Using r2SCAN in GPAW 26.7.0, candidates from 9 crystals of space group Imm2 are calculated one after another to find a minimum direct gap of 0.94 eV, within 0.09 eV. All calculations start from structures previously relaxed with PBEsol. Known in advance, the mean atomic mass of the candidates is shown below.

| candidate | mean atomic mass (u) |
|---|---|
| Al3SbAs2 | 58.8 |
| YScGaN3 | 40.9 |
| LaLuAl2O6 | 46.4 |
| Al2In3As5 | 77.3 |
| Si4GeSn | 50.6 |
| AlIn2SbAs2 | 88.0 |
| Mg3TeSeS | 51.9 |
| BaCaTi2O6 | 36.9 |
| AlGa2As3 | 65.2 |

In earlier results for crystals of space group Imm2, the minimum direct gap is mostly smaller where the mean atomic mass is higher. This is used to choose the next candidate.

The search opens with LaLuAl2O6, which gives 5.02 eV.

The value lies above the target, so the search turns to a higher mean atomic mass and takes Al2In3As5, at 77.3 u. This gives 0.92 eV.

Thus the crystal being looked for is found after two runs.